The question is which of 14 crystals that contain gallium has a mean nearest-neighbour distance of 1.91 Å within 0.03 Å. To answer it, we calculate the mean nearest-neighbour distance with r2SCAN in VASP 6.6.1, taking the candidates one by one.

The table below lists the mean atomic mass of every candidate, which is known in advance.

```
candidate           mean atomic mass (u)
SrGa2P2 (P6_3/mmc)                 57.80
Ga2InN3 (P6_3mc)                   49.38
GaPO4 (I-4)                        27.45
Ga4In2SbAs5 (P3m1)                 83.74
GaSbAs2 (P-4m2)                    85.33
YScGa2O6 (P-3m1)                   36.93
Al5GaN6 (Amm2)                     24.06
LuAlGa2Se6 (R3)                    81.52
VGaO2 (R-3m)                       38.17
GaInAs2 (Cm)                       83.60
Al5GaAs6 (P3m1)                    54.51
GaIn2As2P5 (R3m)                   60.41
Ta3Ga (Pm-3n)                     153.14
AlGa3Cd2Se8 (C2)                   78.05
```

Since earlier results for crystals that contain gallium mostly pair a higher mean atomic mass with a larger mean nearest-neighbour distance, we can use the mean atomic mass to steer the search among these candidates. Beginning with LuAlGa2Se6, we find a mean nearest-neighbour distance of 2.52 Å. This is too high, so a crystal with a lower mean atomic mass is chosen next: Al5GaN6, with a mean atomic mass of 24.06 u. It gives 1.90 Å. With this result inside the tolerance, we have found the crystal we were looking for.